Which of the 10 films that contain gallium has an ionisation energy within 0.1 eV of 5.8 eV? I calculated the candidates in turn with LDA, using VASP 6.6.1. From earlier calculations, the band gap is already available for all candidates:

| candidate | crystal structure | film | band gap (eV) |
|---|---|---|---|
| GaN(110) | zinc blende | 6.3 Å | 1.7 |
| Ga5AsP2N2(11-20) | R3m | 7.2 Å | 1.0 |
| Al2Ga2InAs5(010) | Imm2 | 4.0 Å | 1.4 |
| AlGaO3(001) | C2/m | 11.0 Å | 1.6 |
| GaIn2As3(100) | I-4m2 | 8.3 Å | 0.8 |
| Ga4BiSbP2(11-20) | – | 8 Å, Bi at the surface | 0.7 |
| GaInAsN(11-20) | R3m | 5.6 Å | 0.2 |
| AlGaInAs3(11-20) | – | 8 Å, As at the surface | 1.0 |
| La2AlGaO6(11-20) | R-3 | 8.1 Å | 3.2 |
| Al2Ga5In3N10(11-20) | – | 8 Å, Al at the surface | 1.1 |

Earlier results for films that contain gallium show that those with a larger band gap mostly also have a higher ionisation energy, and this is used to guide the choice of candidates.

1. For the first candidate, La2AlGaO6(11-20), the ionisation energy comes out as 6.5 eV.
2. The value is too high. Moving to a smaller band gap, the next candidate was GaN(110), with 1.7 eV, and it gave 6.1 eV.
3. Draw a straight line through the last two points. It reaches the target at a band gap of roughly 0.6 eV. Ga4BiSbP2(11-20), at 0.7 eV, is the closest match left. It gives 4.8 eV.
4. The value is too low. Moving to a larger band gap, the next candidate was AlGaO3(001), with 1.6 eV, and it gave 7.1 eV.
5. A linear estimate from the last two results points to a band gap near 1.1 eV. The closest remaining candidate is Al2Ga5In3N10(11-20), at 1.1 eV, which gives 5.8 eV.

This is the crystal in question, and the search ends after five runs.